Determination of the biaxial strain in the (100) plane at which GaAlN2 (Cm) attains a specified minimum direct gap

The biaxial strain in the (100) plane at which the minimum direct gap of GaAlN2 (Cm) reaches 2.99 eV, within 0.01 eV, is sought. It is determined by calculations with PBEsol in Quantum ESPRESSO 7.5. Calculations are available only at the settings -2, -1, 0, +1 and +2 %.

Starting at −2 %, the calculation yields 3.02 eV.

At the outermost setting used in the first run, the value came out too high, which leaves only the settings on one side. Of these, 0 % is taken next and gives 2.95 eV.

On a straight line through the last two results the target lies near −1.1 %. This is approximated by −1 %, which gives 2.99 eV.

Agreement with the target within the tolerance is reached, and the search is closed, three runs having been made.